Tuning the mean nearest-neighbour distance of GeSn2C (P3m1) by strain along [0001] under uniaxial stress

We search for the strain along [0001] under uniaxial stress that brings the mean nearest-neighbour distance of GeSn2C (P3m1) to 2.3567 Å. The tolerance is 0.0010 Å. All runs use PBE in VASP 6.6.1. Runs are possible only at -1, 0, +1 and +2 %.

The search begins with a run at 0 %, which gives 2.3490 Å.

The current value is too low. The next setting follows from physics, because stretching a crystal usually moves its atoms apart. We choose +1 %. It yields 2.3546 Å.

That step helped, but not enough. We go on to +2 %. There the value is 2.3599 Å.

No setting meets the target. The results for the neighbours +1 % and +2 % bracket 2.3567 Å, but both miss the tolerance. The nearest is +1 %, at 2.3546 Å. Linear interpolation puts the target near +1.4 %.